The task is to find which of 14 crystals of three elements has a volume per atom of 31.79 Å³, within 0.90 Å³. The volume per atom is calculated for one candidate at a time with MACE-MPA-0+D3(BJ) in MACE.

For all candidates, the mean atomic mass is available in advance. The values are as follows.

```
candidate	structure	mean atomic mass (u)
Mo2SeS3	P2_1/m	61
MgZn4O5	I4/mmm	37
GaAlN2	Pmn2_1	31
TaVO5	Cm	45
WMoSe4	Pmma	99
Ga2In3As5	Cm	86
SnSiO4	P6_3mc	35
Y2CdSe4	P-6m2	87
GaInSb2	Pmn2_1	107
MgZnCl4	C2/m	39
TaVSe5	Pm	90
NaLiS2	P6_3/mmc	24
Cs3SbBr6	Fm-3m	100
MnReS4	P-1	62
```

In earlier work on crystals of three elements, crystals with a higher mean atomic mass have mostly shown a larger volume per atom. The next candidate is chosen with this in mind.

Starting with NaLiS2, the result was 18.37 Å³.

As the value is too low, the search moved to a higher mean atomic mass, choosing MnReS4 (62 u). The calculation gave 17.51 Å³.

Against expectation, MnReS4 gave a result further from the target. The mean atomic mass does not account for everything, and the search goes on. As the value is too low, the search moved to a higher mean atomic mass, choosing GaInSb2 (107 u). The calculation gave 31.51 Å³.

This identifies the crystal in question, and no further candidates were examined.